Zr3N2O3 (Cmcm): finding the strain along [001] under uniaxial stress that gives the wanted volume per atom

The task: find the strain along [001] under uniaxial stress at which Zr3N2O3 (Cmcm) has a volume per atom of 14.12 Å³, within 0.01 Å³. We use PET-OMAD-S in UPET for each run. The calculations can be done at -1, -0.5, 0, +0.5 and +1 %. No other settings are available.

The first run, at 0 %, gives 14.09 Å³. With the value too low, we look to what we know: stretching a crystal usually gives it more volume. This points to +0.5 %, which gives 14.12 Å³. That is within the tolerance, so the search stops here.